### Shear modulus across crystals that contain nickel: looking for a match to the target

Which of 12 crystals that contain nickel has a shear modulus of 67.3 GPa, within 1.0 GPa? The shear modulus was calculated with EAM in LAMMPS 22 Jul 2025, one candidate at a time.

Earlier calculations give the following values of volume per atom for the candidates.

| candidate | structure | volume per atom (Å³) |
|---|---|---|
| Fe3CoNiPt | P3m1 | 11.458 |
| CoNiPt2 | P2/m | 12.787 |
| CoNiPd2 | P3m1 | 13.165 |
| Ni7Au | P4/mmm | 11.604 |
| Al5Ni2 | R-3m | 13.840 |
| Ni4PdPt2 | R3m | 12.809 |
| Fe3Co2Ni7 | Pmmm | 11.132 |
| Ni6Pt | R-3m | 11.434 |
| Fe4Ni7Pt5 | P-4m2 | 11.889 |
| Fe8Co4Ni3Pd | Pmm2 | 11.665 |
| FeNi4Pd2Pt | P4mm | 12.339 |
| CoNi6Pt | Fm-3m | 11.129 |

Among crystals that contain nickel, a larger volume per atom has mostly gone with a lower shear modulus in earlier results, and the search uses this.

First in line is CoNi6Pt. Its shear modulus is 76.1 GPa. Above the target, so the search turns to a larger volume per atom. For Fe4Ni7Pt5, with a volume per atom of 11.889 Å³, the result is 54.4 GPa. A straight line through the last two results puts the target at a volume per atom of about 11.437 Å³. Of the crystals left, Ni6Pt comes nearest (11.434 Å³), and it gives 72.0 GPa. A linear estimate from the last two results points to a volume per atom near 11.556 Å³. The closest remaining candidate is Ni7Au, at 11.604 Å³, which yields 67.5 GPa. This crystal is the one we were looking for, so the search stops here.